# Target minimum direct gap search in crystals of two elements

This search goes through 13 crystals of two elements, calculating the minimum direct gap of each in turn with LDA in GPAW, until one reaches 4.61 eV within 0.20 eV. Geometries come from an earlier relaxation with r2SCAN. Known values of mean atomic mass for the candidates are as follows.

\begin{tabular}{lrr}
\hline
candidate & structure & mean atomic mass (u) \\
\hline
MgF2 & fluorite & 21 \\
TiO2 & C2/m & 27 \\
CaCl2 & Pnnm & 37 \\
HfO2 & P4\_2/nmc & 70 \\
ZnS & P3m1 & 49 \\
CdTe & wurtzite & 120 \\
Si3Sn2 & C2/m & 64 \\
SiC & zinc blende & 20 \\
MgTe & NiAs type & 76 \\
Y2O3 & Ia-3 & 45 \\
Si5Ge7 & Pm & 54 \\
MgSe & zinc blende & 52 \\
Y2O3 & P-3m1 & 45 \\
\hline
\end{tabular}

For crystals of two elements, a higher mean atomic mass has mostly gone with a smaller minimum direct gap in earlier results. The choice is guided by that.

1. The first candidate is Si3Sn2, and its minimum direct gap comes out as 0.30 eV.
2. Below target, so the search moves to a lower mean atomic mass: SiC at 20 u gives 4.51 eV.

This crystal is the one sought, matching 4.61 eV. The search ends after two runs.